To identify which of 12 crystals of three elements has a maximum zone-centre phonon frequency without LO shift of 832.29 cm⁻¹, within 30.00 cm⁻¹, candidates are calculated singly with PET-MAD-S 1.6 in UPET. Previously calculated values of mean nearest-neighbour distance are as follows.

| candidate | structure | mean nearest-neighbour distance (Å) |
|---|---|---|
| BeAgN | P2_1/c | 1.839 |
| Li2AlRu | F-43m | 2.586 |
| WSiC2 | P6_3mc | 1.915 |
| In2Au2C3 | R3m | 2.108 |
| WTeO6 | P4/mbm | 1.902 |
| GeSnPb2 | R3m | 2.797 |
| Na2NCl | P-6m2 | 2.341 |
| LiBiBr6 | R-3 | 2.718 |
| Si2Sn3C3 | Pm | 1.919 |
| ZnSiN2 | R-3m | 1.984 |
| Al3Sb2As | Imm2 | 2.544 |
| HfRu3N4 | C2/m | 2.140 |

Among crystals of three elements, those with a larger mean nearest-neighbour distance have mostly had a lower maximum zone-centre phonon frequency without LO shift in earlier results, and the search uses this as a guide. The first candidate is Li2AlRu, with a calculated maximum zone-centre phonon frequency without LO shift of 445.05 cm⁻¹. With the result too low, the search turns to a smaller mean nearest-neighbour distance. HfRu3N4, with 2.140 Å, gives 626.80 cm⁻¹. Too low. Moving to a smaller mean nearest-neighbour distance, the next candidate is Si2Sn3C3 (1.919 Å), with a result of 845.06 cm⁻¹. This crystal therefore meets the criterion, and the search stops after three runs.